The target is a shear modulus of 50.03 GPa, with a tolerance of 3.00 GPa. The candidates are 13 crystals of space group R32 that contain molybdenum. The shear modulus comes from PET-OMat-S calculations in UPET, one crystal at a time. Earlier calculations provide these values of the formation energy:

| candidate | formation energy (eV/atom) |
|---|---|
| W5Mo3 | 0.0956 |
| Nb5Mo3 | 0.0820 |
| Co5Mo3 | 0.1280 |
| Ru5Mo3 | 0.1333 |
| Mo3PC2 | −0.1081 |
| Cr3Mo3Sn2 | 0.2120 |
| Cr3Ga2Mo3 | −0.0245 |
| Cr3Mo3Ge2 | −0.0725 |
| Ta5Mo3 | −0.0187 |
| Cr3Mo3Pb2 | 0.5595 |
| Ti3Al2Mo3 | −0.2727 |
| AlMo2N3 | −0.5054 |
| Al5Mo | −0.2291 |

Earlier data on crystals of space group R32 that contain molybdenum link the formation energy to the shear modulus. A higher formation energy there mostly means a lower shear modulus. This directs the search.

Al5Mo is calculated first. It gives 94.66 GPa. This is too high. A crystal with a higher formation energy is next: Ru5Mo3, with 0.1333 eV/atom. It gives 52.38 GPa. This crystal is the one sought. The search ends.